The question is which of 13 crystals of three elements has an effective electron mass of 0.23 mₑ, within 0.02 mₑ. I calculated the effective electron mass for one candidate at a time, with BLYP in SIESTA 5.4.2. The band gap of every candidate is already known from earlier calculations. I have listed them below.

| candidate | band gap (eV) |
|---|---|
| LiMgP (P4/nmm) | 1.82 |
| Mg2SeS (P3m1) | 2.79 |
| Be4CdS5 (R3m) | 1.75 |
| ZrGeO4 (P-4m2) | 0.53 |
| Al2BN3 (P6_3mc) | 4.42 |
| Li2AgH3 (C2/m) | 1.27 |
| ScInN2 (Cm) | 1.23 |
| YTaO4 (P2/c) | 3.93 |
| SiGeO4 (P2_1) | 3.49 |
| SiGeO4 (Cc) | 3.95 |
| Al4AsP3 (R3m) | 1.70 |
| Si2SnO6 (C222) | 2.80 |
| Li2AgCl3 (C2/m) | 3.08 |

For crystals of three elements, earlier results link the two properties. Those with a larger band gap mostly have a larger effective electron mass. I picked candidates on that basis.

1. The first candidate is Be4CdS5. Its effective electron mass comes out as 0.62 mₑ.
2. Too high, so I picked ZrGeO4, whose band gap is smaller at 0.53 eV. Its result is 0.22 mₑ.

That settles it, after two runs in total.